The question is which of 10 crystals of space group I-4m2 reaches an estimated Vickers hardness of 9.3 GPa, with a tolerance of 0.5 GPa. Candidates are calculated individually with r2SCAN in VASP. For each candidate, the bulk modulus from earlier calculations is given below.

| candidate | bulk modulus (GPa) |
|---|---|
| Ga2InAs3 | 66.67 |
| Si2Ge | 88.37 |
| SiGe | 86.21 |
| GaB2PN2 | 215.71 |
| Ga2InP3 | 80.56 |
| AlGa2N3 | 204.19 |
| In2BAsP2 | 81.14 |
| In3As2N | 74.48 |
| AlIn4As5 | 61.15 |
| Ga3AsP2 | 83.61 |

To steer the search, the trend from earlier results for crystals of space group I-4m2 is used. Where the bulk modulus is higher, the estimated Vickers hardness is mostly higher as well.

The first calculation, for AlGa2N3, yields an estimated Vickers hardness of 17.7 GPa.

The value exceeds the target, so the search moves to a lower bulk modulus. SiGe, at 86.21 GPa, gives 9.5 GPa.

This crystal meets the target, which ends the search.